# Locating a wanted volume per atom among crystals of three elements

I ask which of 12 crystals of three elements has a volume per atom of 24.65 Å³, within 0.60 Å³, and calculate the volume per atom for one candidate at a time with r2SCAN in the unnamed code.

I list the candidates with their mean atomic mass, which is known in advance.

```
candidate,structure,mean atomic mass (u)
TaNb3O10,Pm,44
KTaO3,cubic perovskite,54
Al5As2P3,Imm2,38
Al3InN4,Pm-3m,31
ZrTi4N5,R-3m,35
Cu2PbS2,I4/mmm,80
NiCu3O4,Fmmm,39
GaInSe2,I4/mcm,86
NbAlMo2,P4/mmm,78
Ni2CuSn3,R-3c,90
AlIn3As4,P-43m,84
ZrHf3O8,I-42m,63
```

I choose candidates with the help of earlier results for crystals of three elements: in these, the mean atomic mass and the volume per atom mostly rise together, so a higher mean atomic mass points to a larger volume per atom.

A first calculation, for ZrTi4N5, gives a volume per atom of 9.99 Å³. Since the result lies below the target, I choose a candidate with a higher mean atomic mass. It is AlIn3As4 (84 u), and the result is 26.93 Å³. From the last two results, a straight line points to a mean atomic mass of about 77 u. I take NbAlMo2, whose mean atomic mass of 78 u is the closest remaining, and get 16.12 Å³. To bring the value up I take Cu2PbS2, whose mean atomic mass of 80 u is higher. It yields 17.90 Å³. The search ends without a match. From the results so far and the rule that guided the search, the wanted crystal should have a mean atomic mass between 80 u and 84 u, but none of the untried candidates falls in that range. The closest result was that of AlIn3As4, at 26.93 Å³.